Target: a band gap of 6.0 eV, within 0.2 eV. Candidates: 14 crystals of three elements. Each is calculated in turn with DD-RSH-CAM, using VASP 6.6.1. The crystal structures were relaxed beforehand with r2SCAN. The mean atomic mass of each candidate is already known:

\begin{tabular}{lrr}
\hline
candidate & structure & mean atomic mass (u) \\
\hline
SiGe3O8 & Pmmm & 31.16 \\
Al3InP4 & I-42m & 39.96 \\
Ca2CdO3 & P-3m1 & 40.09 \\
Ca2MgO3 & P-3m1 & 25.41 \\
Ge3SnO8 & Pmmm & 38.72 \\
HfZnN2 & I4\_1/amd & 67.97 \\
Mg3ZnSe4 & P-43m & 56.77 \\
SrMoO4 & I4\_1/a & 41.26 \\
Cd4Te3Se & P-43m & 113.93 \\
CsBiTe2 & R-3m & 149.27 \\
LaLuSe3 & Pnma & 110.16 \\
SrCa2N2 & P-3m1 & 39.16 \\
In4AsP3 & R3m & 78.39 \\
MgGa2O4 & spinel & 32.54 \\
\hline
\end{tabular}

In earlier results for crystals of three elements, mean atomic masses and band gaps mostly move in opposite directions. A higher mean atomic mass thus suggests a smaller band gap.

The first candidate is HfZnN2. Its band gap comes out as 2.2 eV.

Since the value is too low, the next candidate has a lower mean atomic mass: Ca2MgO3, with 25.41 u. Result: 7.6 eV.

A straight line through the last two results puts the target at a mean atomic mass of about 38.02 u. Of those left, Ge3SnO8 (38.72 u) is nearest and gives 4.7 eV.

Linear estimate from the last two results: mean atomic mass about 32.75 u. The nearest remaining candidate, MgGa2O4 at 32.54 u, gives 6.7 eV.

All four runs are done, and none gives the wanted crystal. By the search rule and the results, its mean atomic mass should be between 32.54 u and 38.72 u, but no untried candidate falls there. The closest result was 6.7 eV, for MgGa2O4.